### Finding a crystal with a target mean nearest-neighbour distance among crystals that contain indium

The task is to find, among 12 crystals that contain indium, a crystal with a mean nearest-neighbour distance of 2.68 Å within 0.03 Å. We calculate one candidate after another with rMS-RPBEl, using VASP 6.6.1.

The table below lists the known mean atomic mass of each candidate.

```
candidate            mean atomic mass (u)
InBN2 (P3m1)                         38.4
InAgO2 (R-3m)                        63.7
Er3InN (Pm-3m)                      126.1
Sc3InN (Pm-3m)                       52.7
InCu2 (cubic Laves)                  80.6
Ga3InBSb5 (R3m)                      94.4
In4NiAg (P4/mmm)                    104.3
ScInCu2 (Heusler)                    71.7
InAs (wurtzite)                      94.9
Y3InN (Pm-3m)                        79.1
In4NiCu (P4/mmm)                     96.9
HfInCu2 (Heusler)                   105.1
```

Among crystals that contain indium, a higher mean atomic mass mostly goes with a larger mean nearest-neighbour distance, according to earlier results. This guides which candidate I pick next.

We begin the search with Y3InN. Its mean nearest-neighbour distance comes out as 2.61 Å.

With the result below the target, we turn to a higher mean atomic mass. The candidate InCu2 has a mean atomic mass of 80.6 u and gives 2.64 Å.

Since the last value is too low, the next candidate is Ga3InBSb5, with a higher mean atomic mass of 94.4 u. We obtain 2.58 Å.

Against the rule of thumb, Ga3InBSb5 takes us further from the target. The mean atomic mass alone does not decide the outcome, and we go on. To raise the result, we look for a crystal with a higher mean atomic mass. In4NiAg, at 104.3 u, gives 2.72 Å.

With the result above the target, we turn to a lower mean atomic mass. The candidate In4NiCu has a mean atomic mass of 96.9 u and gives 2.68 Å.

That is close enough to 2.68 Å, and the search ends with this crystal.